**Search for a wanted elastic constant C33 among crystals that contain lanthanum**

This memo describes a search among 13 crystals that contain lanthanum for a crystal whose elastic constant C33 is 202.78 GPa, within 9.00 GPa. Each candidate is calculated in turn with MACE-MPA-0 in MACE. The table below lists the formation energy of every candidate, taken from earlier calculations.

<table>
<tr><th>candidate</th><th>formation energy (eV/atom)</th></tr>
<tr><td>LaTiRu2O6 (R3)</td><td>−2.088</td></tr>
<tr><td>LaTlSeS (R3m)</td><td>−1.505</td></tr>
<tr><td>K2La2Si3O10 (I4/mmm)</td><td>−2.826</td></tr>
<tr><td>LiLaAu4Ge4 (P4mm)</td><td>−0.362</td></tr>
<tr><td>La2Si3N4O3 (P-42_1m)</td><td>−2.207</td></tr>
<tr><td>LaSc2GaO6 (R3)</td><td>−3.204</td></tr>
<tr><td>CaLa2SiO6 (R-3)</td><td>−3.281</td></tr>
<tr><td>LaAlO3 (R-3c)</td><td>−3.466</td></tr>
<tr><td>CsLaBi (I4/mmm)</td><td>−0.562</td></tr>
<tr><td>LiLaCu4Ge4 (P4mm)</td><td>−0.283</td></tr>
<tr><td>LaAl2BiO6 (P-3m1)</td><td>−2.661</td></tr>
<tr><td>LaCeCl6 (P-6)</td><td>−2.479</td></tr>
<tr><td>NaLaSn2O6 (P4/mmm)</td><td>−2.235</td></tr>
</table>

Among crystals that contain lanthanum, a higher formation energy has mostly gone together with a lower elastic constant C33 in earlier results, and the search uses this to choose the next candidate.

A first calculation for La2Si3N4O3 gives an elastic constant C33 of 236.24 GPa. Since the value is too high, the next choice is LaTlSeS, with a higher formation energy of −1.505 eV/atom. The result is 54.90 GPa. A straight line through the last two results puts the target at a formation energy of about −2.077 eV/atom. Of the candidates left, LaTiRu2O6 comes nearest, at −2.088 eV/atom, and it gives 201.10 GPa. This is the crystal the search was looking for.